The task is to determine at which pressure the width of the top valence band of CdS (wurtzite) comes to 1.66 eV within 0.02 eV. Each run is an r2SCAN calculation in the unnamed code. We are restricted to the settings -2, -1, 0, 1.8, 4.2, 9, 18, 30 and 45 GPa, and no other runs can be performed.

A first calculation at 18 GPa yields 2.31 eV. Because the value is too high and one point fixes no direction, we take a second point at 0 GPa, where we find 1.66 eV. This is within the tolerance of the target, so the search ends here.